# Finding the share of Se replaced by S that gives PtSeO (P3m1) its target band gap

We want the share of Se replaced by S at which the band gap of PtSeO (P3m1) comes to 0.59 eV, give or take 0.03 eV. Calculations with rVV10 in VASP should tell us. We can run the calculations at 0, 50, 75 and 100 % and at no other settings.

The first run, at 0 %, gives 0.00 eV. The starting run used an end-of-range setting, and the result undershot. Only one side is left to try, so 50 % comes next, with a result of 0.30 eV.

A straight line through the last two runs reaches the target at about 98 %. The nearest available setting is 100 %, which gives 0.59 eV. The search ends here, since this is within the tolerance. Total: three runs.